A search was made for the pressure that brought the mean nearest-neighbour distance of Al2B2SbN3 (P3m1) to 1.694 Å, within 0.002 Å, using calculations with PBEsol in VASP. Runs were possible only at the following settings: 0, 5, 10, 15 and 20 GPa.

The initial setting was 10 GPa, for which 1.713 Å was obtained.

The current value was too high, and because pressure usually brings the atoms closer together, the search turned to the side this implied. At 15 GPa the result was 1.702 Å.

A linear estimate from the last two runs placed the target near 18.6 GPa. The run was made at the closest available setting, 20 GPa, and gave 1.693 Å.

As this was within the tolerance, the search stopped at that point.